Tuning the lattice parameter c of MgTe (wurtzite) through the share of Mg replaced by Zn

We searched for the share of Mg replaced by Zn that gave MgTe (wurtzite) a lattice parameter c of 7.4923 Å, within 0.0200 Å. The calculations used PBE in the unnamed code. We could run the calculations at 0, 25, 62.5, 75 and 100 % and at no other settings.

First we tried 25 %. That gave 7.4277 Å. That was too low. One run did not show which way to go, so we tried 0 %. It gave 7.4983 Å. The target was 7.4923 Å, and this result fell within the tolerance. The search ended. By interpolation, exactly 7.4923 Å corresponded to about 2.1 %.